At which biaxial strain in the (0001) plane does the strain normal to the plane of B2PN (P3m1) reach 0.28 %, within 0.03 %? This is answered with PBE calculations in GPAW. The accessible settings are limited to -1.5, -0.75, +0.75 and +1.5 %, and no intermediate values can be run.

A first run at +0.75 % yields -0.13 %.

Because a crystal that is stretched in a plane usually gets thinner across it, a value that is too low indicates which side to search next. The choice is -1.5 %, giving 0.27 %.

This is within the tolerance of the target, and the search ends.